Crystals that contain scandium: screening by transverse speed of sound

This entry searches 12 crystals that contain scandium for a transverse speed of sound of 2.43 km/s within 0.08 km/s. Each candidate is calculated in turn with MACE-MPA-0 in MACE.

For every candidate the mean atomic mass is available beforehand:

| candidate | mean atomic mass (u) |
|---|---|
| ScSbO3 (R3m) | 42.94 |
| LaScFeBiO6 (R3) | 54.47 |
| ScInSi2O7 (C2/c) | 29.81 |
| Sc6Ga2O (Fm-3m) | 47.24 |
| ScNbO4 (P2_1/c) | 33.64 |
| Sc2Al3InN6 (P1) | 30.81 |
| ScTaAlGa (Pmm2) | 80.65 |
| Sc2AlGa3N6 (Pm) | 34.18 |
| ScAl2InO6 (R3) | 30.97 |
| Y2ScAg3O6 (C2/m) | 53.53 |
| ScIrSi3 (I4mm) | 64.29 |
| ScNbB2 (Pmc2_1) | 39.87 |

In earlier results for crystals that contain scandium, those whose mean atomic mass is higher mostly have a lower transverse speed of sound. The selection follows this rule, restricted to crystals that contain scandium.

The first candidate is ScAl2InO6, with a transverse speed of sound of 4.33 km/s.

Too high: the search moves to a higher mean atomic mass, choosing ScIrSi3 (64.29 u). The result is 2.44 km/s.

This crystal is the one that was looked for. No further candidates are checked.